Calculations with PBEsol in GPAW, performed for one candidate at a time, were used to find which of 8 crystals of space group P-62m that contain oxygen has a band gap of 2.57 eV, within 0.10 eV.

As a starting point, the following table gives the volume per atom of each candidate from earlier calculations.

| candidate | volume per atom (Å³) |
|---|---|
| Ba2H3NO6 | 13.0 |
| K3Ta3B2O12 | 13.1 |
| ZrO | 12.5 |
| TiO | 10.1 |
| LiO | 8.3 |
| RbO | 20.6 |
| NaO | 12.3 |
| Rb3Ta3B2O12 | 13.4 |

Guided by earlier results for crystals of space group P-62m that contain oxygen, candidates were chosen on the basis that a larger volume per atom mostly goes with a larger band gap among them.

The first candidate, TiO, gives a band gap of 0.00 eV. Next, Rb3Ta3B2O12 was chosen for its larger volume per atom of 13.4 Å³, since the previous value was too low. It yields 2.62 eV. Accordingly, this is the crystal being sought, found after two runs.